We seek the pressure that brings the lattice parameter a of GaCuAg5Sn (Pmm2) to 4.596 Å, within 0.005 Å, using PET-OMat-S calculations in UPET. The admissible settings are 0, 2.5, 5 and 7.5 GPa, and no others.

The first run is at 0 GPa and gives 4.695 Å. The value so far is too high. Since pressure usually shortens the lattice parameters, the next setting is 2.5 GPa, on the side this indicates. It gives 4.661 Å. By a straight line through the last two points, the target lies at about 7.3 GPa. Next run at 7.5 GPa, the nearest possible setting, gives 4.598 Å. The result lies within the tolerance around the target 4.596 Å. The search stops after three runs.